The problem is to find the strain along [001] under uniaxial stress at which the uniaxial stress of FeS2 (Pnnm) reaches -2.6 GPa, within 0.5 GPa. Calculations with PET-MAD-S 1.6+D3(BJ) in UPET 0.3.1 are used to answer it. Calculations are available only at the following settings: -1.6, -0.8, +0.8 and +1.6 %.

The first run, at -1.6 %, gives -4.8 GPa. We know from physics that more stretching needs more tensile stress. With the present value too low, the appropriate next setting is +0.8 %, and the calculation there gives 2.2 GPa. Drawing a straight line through the two most recent points, we expect the target at roughly -0.85 %. The closest setting we can use is -0.8 %. It gives -2.3 GPa. This lies within the tolerance of the target, and the search ends here after three runs.

The runs described above are collected in the following table, in the order in which they were carried out.

```
strain (%)  uniaxial stress (GPa)
-1.6                         -4.8
0.8                           2.2
-0.8                         -2.3
```